# A search of crystals of space group P2_1/c by minimum direct gap

Among 11 crystals of space group P2_1/c, I searched for one with a minimum direct gap of 5.439 eV, within 0.200 eV. The calculations used HSE06@PBE in GPAW, one candidate per run. The geometries come from an earlier relaxation with PBEsol. That is not the method behind the values here. The mean atomic mass is already known for each candidate. Here it is:

```
candidate  mean atomic mass (u)
PtI2                        150
Na2Be2O3                     16
PdPtSe2S2                    87
CsBSe3                       76
ZrHfS4                       66
SiP2O7                       20
TaNO                         70
LiAgF4                       32
MgNb2O6                      34
NbNO                         41
LiSe2C                       44
```

The choice was guided by earlier results for crystals of space group P2_1/c. In those, a higher mean atomic mass mostly came with a smaller minimum direct gap. NbNO came first. Its minimum direct gap is 3.163 eV. Too low, so I picked Na2Be2O3, whose mean atomic mass is lower at 16 u. Its result is 6.183 eV. A straight line through the last two results puts the target at a mean atomic mass of about 22 u. SiP2O7 comes nearest among those left, at 20 u. It gives 7.433 eV. SiP2O7 took the result further from the target. That shows the mean atomic mass is only a rough guide. Since the value exceeds the target, the next candidate should have a higher mean atomic mass. The choice falls on MgNb2O6 (34 u), which gives 5.302 eV. That matches the target of 5.439 eV. The search ends with this crystal, after four runs.